The question addressed here is at which biaxial strain in its plane the ionisation energy of SnS2 (single layer) reaches 7.50 eV, within 0.01 eV. It is answered by HSE06@PBE calculations in GPAW. Prior to these calculations, all structures were relaxed with r2SCAN. The set of settings at which runs are possible is limited to 0, +1, +2 and +3 %.

The initial run is made at 0 % and yields 7.37 eV. The search began at an extreme of the available settings. The value obtained there was too low, which leaves only settings on one side. Of these, +2 % is taken next and gives 7.50 eV. With this result inside the tolerance, the search ends.